FeCoNiCu (Pmm2): vary biaxial strain in the (001) plane until the maximum atomic spin moment is 2.92 μB (tolerance 0.01 μB). Calculated with r2SCAN using VASP. Input structures: relaxed with PBEsol. Runs are available only at -1.5, 0, +1.5 and +3 %.

First run at 0 % gives 2.88 μB. Too low. One run does not show the direction, so a second run at −1.5 %: 2.85 μB.

From a linear fit to the last two runs, target near +2.0 %. Closest setting +1.5 % gives 2.92 μB. That meets the tolerance. No further runs needed.